At which pressure does the mean nearest-neighbour distance of CrSi2 (P6_222) reach 2.4476 Å, within 0.0008 Å? Calculations with PBEsol in Quantum ESPRESSO 7.5 answer this. Only the settings 0, 1.5, 3 and 4.5 GPa are available for a run, and the search stays within them.

The first run, at 0 GPa, gives 2.4531 Å.

So far the value is too high. We know that pressure usually brings the atoms closer together. This points to 1.5 GPa as the next setting, and it yields 2.4477 Å. That is close enough to the target of 2.4476 Å, and the search ends here.